**A target effective hole mass among crystals that contain zinc**

GLLB-SC calculations in GPAW 26.7.0 are run on 13 crystals that contain zinc, one at a time, until one shows an effective hole mass of 0.93 mₑ within 0.08 mₑ. The calculations start from structures that had already been relaxed with PBEsol. Known minimum direct gaps from earlier calculations, one per candidate:

| candidate | structure | minimum direct gap (eV) |
|---|---|---|
| ZnSnP2 | I-42d | 1.675 |
| Zn2SnS3 | P3m1 | 1.735 |
| ZnIn2S4 | spinel | 2.763 |
| MgZnCd2S4 | P3m1 | 2.962 |
| ZnCd3Te4 | P3m1 | 1.439 |
| ZnGeO3 | R-3 | 4.576 |
| Mg4ZnCdAs4 | Pm | 1.214 |
| MgZnSeS | Pmm2 | 3.752 |
| LiZnPO4 | I-4 | 8.194 |
| Zn5PbTe5Se | P3m1 | 0.765 |
| Zn3CdO4 | P-43m | 1.667 |
| ZnSiO3 | Ibam | 6.640 |
| ZnGeN2 | R-3m | 2.063 |

Among crystals that contain zinc, a larger minimum direct gap has mostly gone with a larger effective hole mass in earlier results, and the search uses this.

1. ZnCd3Te4 is calculated first and gives 0.24 mₑ.
2. The value is too low. Moving to a larger minimum direct gap, we take ZnIn2S4, whose minimum direct gap is 2.763 eV, and obtain 0.97 mₑ.

That matches the target of 0.93 mₑ, and the search among the crystals stops here.